The question here is at which pressure the minimum direct gap of In8SiGeO16 (P-1) reaches 1.249 eV, to within 0.006 eV. We answer it with PW91 calculations in GPAW. Before these calculations, all structures had been relaxed using PBEsol. The runs are restricted to 0, 2, 4 and 6 GPa. No other settings can be used.

The first run, at 4 GPa, gives 1.300 eV.

Too high, then, and with one run there is no telling which direction helps. A run at 2 GPa follows and yields 1.267 eV.

A linear estimate from the last two runs gives about 0.9 GPa. The nearest setting we can use is 0 GPa, and it yields 1.237 eV.

No setting meets the tolerance. The target of 1.249 eV lies between the results for 0 GPa and 2 GPa, which are neighbours among the available settings, but neither is close enough. The nearer of the two is 0 GPa, at 1.237 eV. A straight line between the two results reaches the target at about 0.8 GPa.